Searching crystals that contain zirconium for a chosen formation energy

The task is to find, among 11 crystals that contain zirconium, one with a formation energy of -0.93 eV/atom, give or take 0.08 eV/atom. Each candidate is calculated in turn with PET-OMAD-S in UPET. Earlier calculations already give the volume per atom of each candidate. The table below lists them.

```
candidate          volume per atom (Å³)
ZrHf2TaSi4 (Pmmm)                 16.85
ZrSi3C4 (Amm2)                    11.81
ZrSiGeC (R3m)                     18.33
ZrTi3Si3Ge (Pm)                   15.50
ZrTiN2 (R-3m)                     10.54
Zr3Ti4N7 (C2/m)                   10.42
ZrTiGe2 (Pmmn)                    17.21
ZrNbWC3 (P3m1)                    11.22
Zr2HfTiN4 (Imma)                  11.15
Zr2HfNbN4 (P-6m2)                 11.28
Zr5C2N3 (R-3m)                    12.16
```

For crystals that contain zirconium, the volume per atom and the formation energy tend to rise together. Earlier results show that a larger volume per atom mostly means a higher formation energy. The search follows that hint.

The first candidate is ZrSiGeC. Its formation energy comes out at -0.01 eV/atom. The result is too high. The next pick is ZrTi3Si3Ge, with a smaller volume per atom of 15.50 Å³. It returns -0.84 eV/atom. That is too high, so the next candidate should have a smaller volume per atom. The choice is Zr5C2N3, whose volume per atom is 12.16 Å³. It gives -1.61 eV/atom. The search ends here without a match. Judging by the results so far and the rule that guided the search, the wanted crystal should have a volume per atom between 12.16 Å³ and 15.50 Å³. None of the untried candidates falls in that range. The closest result came from ZrTi3Si3Ge, with -0.84 eV/atom.